Starting from 8 sheets that contain sulfur, candidates were calculated one by one with PBE+D3(BJ) in the unnamed plane-wave code to find one with an electron affinity of 4.25 eV, within 0.05 eV. The band gap of each candidate was known from earlier calculations and is listed below.

<table>
<tr><th>candidate</th><th>form</th><th>band gap (eV)</th></tr>
<tr><td>PtS2</td><td>2 layers</td><td>0.8</td></tr>
<tr><td>ZrSeS</td><td>single layer</td><td>0.5</td></tr>
<tr><td>BiSbS2I2</td><td>2 layers</td><td>1.5</td></tr>
<tr><td>ZrHf2Te2S4</td><td>2 layers</td><td>0.3</td></tr>
<tr><td>Ga3SeS2</td><td>3 layers</td><td>1.6</td></tr>
<tr><td>ZrHfSn2S8</td><td>single layer</td><td>1.3</td></tr>
<tr><td>Hf3Se5S</td><td>single layer</td><td>0.6</td></tr>
<tr><td>Nb2SeS3Br4</td><td>2 layers</td><td>1.2</td></tr>
</table>

For sheets that contain sulfur, earlier results indicated that the electron affinity is mostly smaller where the band gap is larger. This was used to pick candidates.

The first candidate was PtS2, with an electron affinity of 4.73 eV. The value exceeded the target, so the search moved to a larger band gap, taking Nb2SeS3Br4 (1.2 eV). It gave 4.22 eV. This crystal met the target of 4.25 eV and was therefore the one sought.